The aim is to find the strain along [0001] under uniaxial stress at which Zn2SeS (P3m1) reaches a volume per atom of 20.694 Å³, to within 0.010 Å³. We use PBEsol calculations, run in VASP 6.6.1. The workflow supports runs at -1, -0.5, 0, +0.5 and +1 % and at no other settings.

The first run, at 0 %, gives 20.796 Å³. So far the result is too high. We know that stretching a crystal usually gives it more volume, and that points the search toward -1 %. The run with -1 % gave 20.696 Å³. The run at -1 % gives 20.696 Å³, which meets the target. The search took two runs.